### Locating a crystal with a chosen minimum direct gap among crystals that contain selenium

Which of 11 crystals that contain selenium has a minimum direct gap of 1.08 eV, within 0.04 eV? We answer this by calculating one candidate at a time with PBEsol in VASP 6.6.1. Structural relaxation was done beforehand, with PBE.

The table below lists the mean atomic mass of each candidate, which is already known.

```json
[
  {"candidate": "SrCuBiSe3 (Cmcm)", "mean atomic mass (u)": 99.5},
  {"candidate": "Cd6Te3Se2S (Cm)", "mean atomic mass (u)": 103.9},
  {"candidate": "Mg4Te3Se (P3m1)", "mean atomic mass (u)": 69.9},
  {"candidate": "BaSeS (Cc)", "mean atomic mass (u)": 82.8},
  {"candidate": "Na3TaSe4 (I-43m)", "mean atomic mass (u)": 70.7},
  {"candidate": "MgZn2Se3 (P3m1)", "mean atomic mass (u)": 65.3},
  {"candidate": "Mg2ZnCdSe4 (Cm)", "mean atomic mass (u)": 67.8},
  {"candidate": "Mg6ZnSe7 (R-3m)", "mean atomic mass (u)": 54.6},
  {"candidate": "Ba3ZnP2Se (P4/mmm)", "mean atomic mass (u)": 88.3},
  {"candidate": "RuSe2 (Pnnm)", "mean atomic mass (u)": 86.3},
  {"candidate": "MgZnSe2 (R3m)", "mean atomic mass (u)": 61.9}
]
```

For crystals that contain selenium, earlier results indicate that the minimum direct gap is mostly smaller when the mean atomic mass is higher. The next candidate is chosen with this in mind.

1. The first calculation, for Na3TaSe4, gives 1.59 eV.
2. Since we are above the target, we move to a higher mean atomic mass. RuSe2, at 86.3 u, gives 1.06 eV.

The search is complete: this is the crystal we were after, found after two runs.